At which strain along [100] under uniaxial stress does the transverse strain of SiGe (Imm2) come to 0.326 %, within 0.030 %? Calculations with PBEsol, run in VASP 6.6.1, are used to find out. Calculations are available only at -1.6, -0.8, +0.8 and +1.6 %.

At +1.6 %, the first calculation gives -0.329 %.

At this stage the result is too low. It is known that a crystal that is stretched in one direction usually shrinks across it, so the search moved to -0.8 %, which gave 0.160 %.

The last two runs, joined by a straight line, reach the target at approximately -1.61 %. The next run is therefore at -1.6 %, which gives 0.322 %.

This meets the target within the tolerance, so the search is complete after three runs.